Looking through crystals of space group R3m that contain sulfur for the right transverse speed of sound

I went looking among 12 crystals of space group R3m that contain sulfur for one with a transverse speed of sound of 1.36 km/s (tolerance 0.05 km/s), running VASP with PBEsol on one candidate after another.

Here are the candidates with their mean atomic mass, which I had beforehand:

| candidate | mean atomic mass (u) |
|---|---|
| Li3TaSe3S | 59 |
| Mg2Cd2TeS3 | 62 |
| VCu3Se3S | 64 |
| Hg5TeSeS3 | 131 |
| Sn4S7O | 60 |
| Hg2SeS | 128 |
| ZnCdSeS | 72 |
| Cd3HgTe3S | 119 |
| Zn5TeSeS3 | 63 |
| ZnBe3Se2S2 | 39 |
| Cd4HgS5 | 81 |
| Cd5TeSeS3 | 86 |

The choice was guided by earlier results on crystals of space group R3m that contain sulfur: those with a higher mean atomic mass mostly have a lower transverse speed of sound.

I started with Cd5TeSeS3, whose transverse speed of sound came out at 1.71 km/s. The result exceeded the target, and a candidate with a higher mean atomic mass was chosen, Cd3HgTe3S at 119 u. This gave 1.51 km/s. Too high. Next I took Hg2SeS, whose mean atomic mass is higher (128 u), and got 1.38 km/s. So this one fits, and I did not need to look further.